# Crystals that contain silicon screened for a target minimum direct gap

One candidate at a time, PBE calculations in CP2K are used to find which of 14 crystals that contain silicon reaches a minimum direct gap of 2.025 eV, to within 0.200 eV. The candidates are listed with their known mean atomic masses:

```
candidate             mean atomic mass (u)
Sr2Si (antifluorite)                  67.8
K2SiO3 (C2/c)                         25.7
HfSi4C5 (I-4m2)                       35.1
ScGaSi2O7 (C2)                        25.7
SiPbO4 (F-43m)                        49.9
Si5Sn (P3m1)                          43.2
SiGe3 (C2/m)                          61.5
SiGeC14 (Imm2)                        16.8
ScAlSi2O7 (C2)                        21.8
MgZnSiSe4 (C2/m)                      62.0
HfSiSn2O8 (Cmm2)                      47.7
Si2P2O (Cmc2_1)                       26.8
ZrSiO4 (P-6m2)                        30.6
Ca2Si (antifluorite)                  36.1
```

Among crystals that contain silicon, earlier results indicate that a higher mean atomic mass mostly goes with a smaller minimum direct gap. The choice of candidates was guided by this. Starting with ZrSiO4, a minimum direct gap of 4.835 eV is obtained. The value exceeds the target. A higher mean atomic mass is chosen, that of SiGe3 (61.5 u), giving 0.161 eV. By the linear estimate, the mean atomic mass should be about 49.2 u. Nearest among the remaining crystals: SiPbO4, 49.9 u, giving 0.613 eV. Since the result is too low, HfSi4C5 follows, its mean atomic mass being lower at 35.1 u. It gives 0.758 eV. No untried candidate lies between 30.6 u and 35.1 u in mean atomic mass, which is the range indicated for the wanted crystal by the results and the search rule. The search was therefore stopped after four runs. Closest value recorded: 0.758 eV, for HfSi4C5.